At which biaxial strain in the (001) plane does the density of Si5Sn (P2_1/m) come to 3.17 g/cm³, within 0.01 g/cm³? Calculations with PET-MAD-S 1.6 in UPET give the answer. Results can be looked up for the settings -2, -1, 0, +1 and +2 %, but not for any intermediate setting.

At +2 %, the first run gives 3.12 g/cm³. We know that stretching a crystal usually lowers its density. With the value too low, the next run uses +1 % and gives 3.17 g/cm³. This is within the tolerance, so the search stops here.